## Finding the volume per atom that gives BN (zinc blende) the wanted pressure

This entry tracks the search for the volume per atom that brings the pressure of BN (zinc blende) to -12.9 GPa, within 0.2 GPa, using BLYP calculations in the unnamed code. We only have calculations at 5.94, 5.959, 6.183, 6.294 and 6.304 Å³, so those are the settings to choose from.

At 5.94 Å³, the first result is 7.6 GPa. So far the result is too high. We know that a smaller volume means a higher pressure, so the search moves to 6.183 Å³. That run gives -6.6 GPa.

Going by a straight line through the last two runs, the target should be at about 6.291 Å³. Running at the nearest setting, 6.294 Å³, gives -12.3 GPa. A linear estimate from the last two runs points to about 6.306 Å³. We use 6.304 Å³, the closest setting available, and get -12.8 GPa. It is within the tolerance, so the search is done after four runs.